The question was at which share of N replaced by P the mean nearest-neighbour distance of AlBN2 (P3m1) reaches 1.67 Å, to within 0.01 Å. I've tried to answer it with PBE calculations in VASP. I should mention that I'm limited to 0, 25, 50, 75 and 100 %, and runs at any other setting aren't possible.

To begin with I did a run at 100 % and got 2.09 Å. The first run used a setting at one end of the range, and its result was too high. That leaves only the settings on one side, so I tried 50 % next, which gave 1.78 Å. A linear estimate from the last two points puts the target at roughly 32 %, so the next run was at 25 %, the closest available setting, giving 1.71 Å. A straight line through the last two runs reaches the target at about 11 %. The nearest available setting is 0 %, which gave 1.65 Å. So the search ends without a match. The target, 1.67 Å, falls between the results for the neighbouring settings 0 % and 25 %, and neither is within the tolerance. The closest result is 1.65 Å, for 0 %. On a straight line between the two, the target would be met at about 8 %.

The table below gathers all of those runs, in the order they were made.

```
share replaced (%)	mean nearest-neighbour distance (Å)
100	2.09
50	1.78
25	1.71
0	1.65
```